Runs with PBE in VASP are used to find a crystal with a band gap of 2.9 eV, within 0.1 eV. There are 15 crystals that contain germanium to choose from, and they are calculated one at a time. A prior relaxation with PBEsol provided the structures for these calculations.

The table below lists the known mean atomic mass of each candidate.

```
candidate      structure  mean atomic mass (u)
Si4Ge2PbC3          P3m1                 50.08
Ca2Cd6SiGe          P4mm                 85.53
K2GeAs2             Ibam                 60.13
GeO2                Pbcn                 34.88
Si3GeO8             P3m1                 23.74
Si7Ge5                Cm                 46.65
BaGeO3          P6_3/mmc                 51.59
Ge3Sn3Te3SeS2         Cm                 91.66
SiGeO4           P-42_1m                 27.45
SiGe                P3m1                 50.36
TiGeO4              Cmmm                 30.75
Ru4Si3Ge              Pm                 70.15
ScGe                Cmcm                 58.79
MgZnGeO3            P3m1                 35.05
CdGeB2C           Pmn2_1                 43.73
```

For crystals that contain germanium, earlier results link mean atomic mass and band gap. A higher value of one mostly comes with a lower value of the other. The choice of candidates follows this.

The first run is for Si4Ge2PbC3. It gives 0.0 eV.

The target is higher than this. A lower mean atomic mass is needed. SiGeO4, with 27.45 u, yields 2.9 eV.

This value is close enough to the target. No further crystal is checked.